The question here is at which biaxial strain in its plane the film height of ZrTiSe4 (single layer) reaches 2.98 Å, within 0.01 Å. Calculations with GFN1-xTB in tblite 0.8.0 are used to answer it. Calculations are available only at the following settings: -1, 0, +1 and +2 %.

At +1 %, the first run gives 3.02 Å. The value is above the target, but a single run does not show the direction, so we try +2 % next and obtain 2.98 Å. This is within the tolerance, so the search ends here after two runs.